Among 11 crystals of three elements, which one has a formation energy of -1.4937 eV/atom, within 0.0500 eV/atom? To answer this, we calculate the formation energy with PBE in VASP 6.6.1, one candidate after another. We begin with known results. Earlier calculations provide the mean nearest-neighbour distance of each candidate, as listed below.

| candidate | mean nearest-neighbour distance (Å) |
|---|---|
| Hf3WSi4 (Pmm2) | 2.6819 |
| CoNiB2 (Amm2) | 1.9437 |
| SnPbO3 (P4/mbm) | 2.2017 |
| TiNiSi (half-Heusler) | 2.4140 |
| TiTa2C3 (P-3m1) | 2.2119 |
| BiAsSe4 (Cm) | 2.5992 |
| Al4AuPd (R-3m) | 2.5652 |
| YTiO3 (P6_3/mmc) | 2.0567 |
| Zn2CdSe3 (P3m1) | 2.5130 |
| Ba3SiS (Pm-3m) | 3.2352 |
| In2SbAs (Cc) | 2.7334 |

For crystals of three elements, earlier results indicate that the mean nearest-neighbour distance and the formation energy tend to rise together. This informs which candidate to try.

The first candidate is Zn2CdSe3. Its formation energy comes out as -0.6571 eV/atom.

The value is too high. A smaller mean nearest-neighbour distance is called for, so SnPbO3 comes next (2.2017 Å). The result is -1.3757 eV/atom.

The result lies above the target. We therefore turn to a crystal with a smaller mean nearest-neighbour distance: YTiO3, at 2.0567 Å. Its value is -3.2210 eV/atom.

The search ends here without a match. The results so far, together with the rule that guided the search, place the wanted crystal at a mean nearest-neighbour distance between 2.0567 Å and 2.2017 Å. None of the untried candidates lies in that range. The closest result was that of SnPbO3, at -1.3757 eV/atom.